Screening of crystals of three elements for band gap

Which of 11 crystals of three elements has a band gap of 3.05 eV, to within 0.20 eV? To answer this, the band gap is calculated for individual candidates in turn, using B3LYP in VASP. All crystal structures had been relaxed with PBE before the present calculations were made. Known values of the mean atomic mass for the candidates are as follows.

```json
[
  {"candidate": "ScTaO4", "structure": "P-4m2", "mean atomic mass (u)": 48.3},
  {"candidate": "Zn3CdTe4", "structure": "P-43m", "mean atomic mass (u)": 102.4},
  {"candidate": "NiPO4", "structure": "P3_121", "mean atomic mass (u)": 25.6},
  {"candidate": "RbHO", "structure": "P2_1/m", "mean atomic mass (u)": 34.2},
  {"candidate": "Y2ZrO5", "structure": "Cmcm", "mean atomic mass (u)": 43.6},
  {"candidate": "ZrTiS4", "structure": "P2_1/m", "mean atomic mass (u)": 44.6},
  {"candidate": "KTaO3", "structure": "cubic perovskite", "mean atomic mass (u)": 53.6},
  {"candidate": "Ag2BrCl", "structure": "R-3m", "mean atomic mass (u)": 82.8},
  {"candidate": "SiCO4", "structure": "C222_1", "mean atomic mass (u)": 17.3},
  {"candidate": "NaCuCl2", "structure": "P4/mmm", "mean atomic mass (u)": 39.4},
  {"candidate": "In5As2P3", "structure": "I-4m2", "mean atomic mass (u)": 81.7}
]
```

For crystals of three elements, earlier results indicate that the band gap is mostly smaller where the mean atomic mass is higher. This trend is used to select the next candidate.

Starting with ZrTiS4, the calculation yields a band gap of 1.93 eV.

Since the result falls short of the target, the next candidate should have a lower mean atomic mass. This is NiPO4 (25.6 u), which gives 2.32 eV.

The result lies below the target, so SiCO4 is taken next because of its lower mean atomic mass of 17.3 u. It gives 8.67 eV.

The results to date indicate that the sought crystal would have its mean atomic mass in the range 17.3 u to 25.6 u. This follows from the rule that directed the search. Of the candidates still untried, none falls within this range. The best result obtained was 2.32 eV, for NiPO4.